## Which of the films with (110) faces has the wanted ionisation energy

Which of 11 films with (110) faces has an ionisation energy of 4.762 eV, within 0.100 eV? The ionisation energy is calculated for one candidate at a time with HSE06@PBE in GPAW. The crystal structures used here were relaxed beforehand with PBE.

The table below gives the band gap of each candidate, taken from earlier calculations.

```
candidate       crystal structure                     film  band gap (eV)
Na2S(110)            antifluorite                   11.6 Å           3.08
LiAgF2(110)                 I-42d                    9.2 Å           3.58
Ge2N2O(110)                  Imm2                   11.8 Å           2.91
CdS(110)              zinc blende                    8.4 Å           2.49
CsAu(110)               CsCl type                   15.5 Å           1.54
SnSe2(110)                  I-42d                   13.4 Å           2.06
InSb(110)                       –   9 Å, Sb at the surface           1.16
In5Sb2As3(110)                  –  11 Å, Sb at the surface           0.84
Na2Te(110)           antifluorite                   12.9 Å           2.67
ZnBeO2(110)                 I-42d                    4.6 Å           4.39
AgIO4(110)                  I-42m                   14.7 Å           1.97
```

Earlier results for films with (110) faces show that a larger band gap mostly goes with a higher ionisation energy. This guides the choice among the candidates. The search starts with CdS(110). The result is 6.683 eV. The result is above the target, so a crystal with a smaller band gap comes next. This is InSb(110), with 1.16 eV. Its result is 4.822 eV. This is the crystal that was sought. The search ends.